Looking through crystals of space group I-4m2 for a given band gap

Among 14 crystals of space group I-4m2, I searched for one with a band gap of 1.24 eV, within 0.06 eV. The calculations used PBE+D4 in CP2K, one candidate per run. Below is the mean atomic mass of each candidate, known before the search.

```
candidate   mean atomic mass (u)
GaIn2As2N                     77
Ga3SbAs2                      80
In5SbAs4                     100
Zn8Te4SeS3                    76
Ga3AsP2                       58
Al3Ga2As5                     60
Zn2CdSe3                      80
In3AsP2                       80
K5BaSrSb3                     79
Zn2CdO3                       49
Al3AsP2                       36
MgZn2Se2S                     58
Al3SbAs2                      59
GaIn2As3                      87
```

Earlier results for crystals of space group I-4m2 show that those with a higher mean atomic mass mostly have a smaller band gap. I used that to choose among the candidates. The first candidate is GaIn2As3. Its band gap comes out as 0.00 eV. The value is too low. Next came Ga3AsP2, with a lower mean atomic mass of 58 u. That gives 1.23 eV. That settles it, after two runs in total.